Goal: a longitudinal speed of sound of 3.749 km/s, within 0.200 km/s, among 10 crystals that contain lithium. Candidates are run singly with SevenNet-l3i5 in SevenNet.

Known mean atomic mass for all candidates is listed below.

```json
[
  {"candidate": "Li2Zn2AgAu", "structure": "P-6m2", "mean atomic mass (u)": 74.91},
  {"candidate": "Li2NbSbO6", "structure": "P4/m", "mean atomic mass (u)": 32.45},
  {"candidate": "NaLiBi2O6", "structure": "R3", "mean atomic mass (u)": 54.39},
  {"candidate": "LiAu7O4", "structure": "C2/m", "mean atomic mass (u)": 120.81},
  {"candidate": "Li3Mg2In2Ni", "structure": "P-4m2", "mean atomic mass (u)": 44.72},
  {"candidate": "Sr3LiSbO6", "structure": "R-3c", "mean atomic mass (u)": 44.32},
  {"candidate": "NaLi3B4O8", "structure": "P1", "mean atomic mass (u)": 13.44},
  {"candidate": "NaLiAl2O4", "structure": "C2/m", "mean atomic mass (u)": 18.49},
  {"candidate": "Li2NbSbO6", "structure": "R-3", "mean atomic mass (u)": 32.45},
  {"candidate": "Li2NbBiO6", "structure": "R3", "mean atomic mass (u)": 41.18}
]
```

For crystals that contain lithium, earlier results link a higher mean atomic mass to a lower longitudinal speed of sound in most cases. This trend guides which candidate comes next. Starting with Li2NbSbO6 (R-3), the calculated longitudinal speed of sound is 7.256 km/s. Li2Zn2AgAu follows, chosen for its higher mean atomic mass of 74.91 u. Result: 3.240 km/s. To raise the value, NaLiBi2O6 (mean atomic mass 54.39 u, so lower) is tried: 3.541 km/s. Linear estimate: mean atomic mass near 40.21 u. The nearest remaining candidate, Li2NbBiO6 at 41.18 u, gives 4.100 km/s. From a straight line through the last two points, the target lies at a mean atomic mass of roughly 49.47 u. Li3Mg2In2Ni, with 44.72 u, comes closest and gives 3.877 km/s. That meets the target within the tolerance. This crystal is the one sought, and the search ends here.